Search among films with (010) faces for a chosen ionisation energy

This section describes a search among 14 films with (010) faces for an ionisation energy of 5.61 eV, within a tolerance of 0.06 eV. Each candidate was calculated in turn with PBEsol as implemented in VASP.

Earlier calculations give the mean nearest-neighbour distance of every candidate. These values are collected in the table below.

```
candidate         crystal structure                     film  mean nearest-neighbour distance (Å)
HfSnO4(010)                       –    7 Å, O at the surface                                1.999
K2SeCl2O5(010)                    –  11 Å, Se at the surface                                1.804
Bi3SbTe4Se2(010)                 Cm                    6.4 Å                                2.766
CaCd2C3N6(010)                 C2/m                   10.7 Å                                1.500
Cu2BrCl(010)                 Pmc2_1                    6.6 Å                                2.273
Cs2RbKS6(010)                    Cm                   15.3 Å                                2.548
Nb2AsP(010)                    Imm2                    3.4 Å                                2.430
AlAuS3(010)                      Cc                   22.5 Å                                2.304
Li2ScBiS4(010)                 C2/m                    9.4 Å                                2.477
Zn2CdHg3Te6(010)                 Cm                   20.1 Å                                2.690
Ta2O5(010)                        –   13 Å, O at the surface                                1.929
Al3InBi3As(010)                  Cm                   11.1 Å                                2.625
Sb4Te5Se(010)                    Cm                    4.2 Å                                2.722
InAlN2(010)                      Cm                    6.6 Å                                1.905
```

Earlier results for films with (010) faces show that those with a larger mean nearest-neighbour distance mostly have a lower ionisation energy. We use this to guide the choice of candidates.

1. Starting with Nb2AsP(010), we obtain an ionisation energy of 4.92 eV.
2. The result falls short of the target, which points to a crystal with a smaller mean nearest-neighbour distance. For Ta2O5(010), with 1.929 Å, the value is 5.63 eV.

The search is complete: this is the crystal being looked for.